## Finding the pressure that gives Ta2NbVN4 (P3m1) the lattice parameter a I want

The aim is to locate the pressure for which the lattice parameter a of Ta2NbVN4 (P3m1) comes to 3.108 Å within 0.002 Å, using r2SCAN in the unnamed plane-wave code. We can run the calculation at 0, 1.5, 3, 4.5 and 6 GPa and at no other setting.

At 0 GPa, the first result is 3.119 Å.

The value so far is too high, and since pressure usually shortens the lattice parameters, the next setting to try is 1.5 GPa, which gives 3.111 Å.

The direction was right, but the step was too small. Going further, to 3 GPa, yields 3.103 Å.

Since 1.5 GPa and 3 GPa are neighbours and their results fall on either side of 3.108 Å, there is no setting left between them to try. Neither is within the tolerance, so the best we can report is 1.5 GPa with 3.111 Å, along with a linear estimate of about 2.1 GPa for where the target would be reached.

All of the runs mentioned so far are collected below, in the order in which they were made.

| pressure (GPa) | a (Å) |
|---|---|
| 0 | 3.119 |
| 1.5 | 3.111 |
| 3 | 3.103 |